Dependence of the density of SrO (rock salt) on the biaxial strain in the (001) plane

At what biaxial strain in the (001) plane does the density of SrO (rock salt) come to 5.146 g/cm³, within 0.010 g/cm³? To find out, calculations were run with rigid-ion Morse in LAMMPS. Calculations are available only at the settings -1.6, -0.8, 0, +0.8 and +1.6 %.

The initial run is made at -0.8 % and gives 5.121 g/cm³.
At this stage the value was too low. It is known that stretching a crystal usually lowers its density. The search therefore turned to -1.6 %, and the result was 5.190 g/cm³.
No available setting meets the tolerance. The settings -1.6 % and -0.8 % are neighbours, and the target of 5.146 g/cm³ lies between their results, but neither result is close enough. The closer of the two is -0.8 %, with 5.121 g/cm³. A straight line between the two results reaches the target at about -1.09 %.